This page records a search for the strain along [010] under uniaxial stress that brings the volume per atom of TiSi2 (Fddd) to 14.16 Å³ (tolerance 0.02 Å³), using MACE-MPA-0 in MACE. Runs are possible at -1.5, -0.75, 0, +0.75 and +1.5 % and at no other settings.

Starting at 0 %, I get 14.00 Å³. The result so far is too low. Since stretching a crystal usually gives it more volume, I moved to +0.75 %, which gives 14.08 Å³.

A straight line through the last two runs reaches the target at about +1.50 %. The nearest setting available is +1.5 %, which gives 14.16 Å³. This meets the target of 14.16 Å³ within the tolerance, and I stopped after three runs.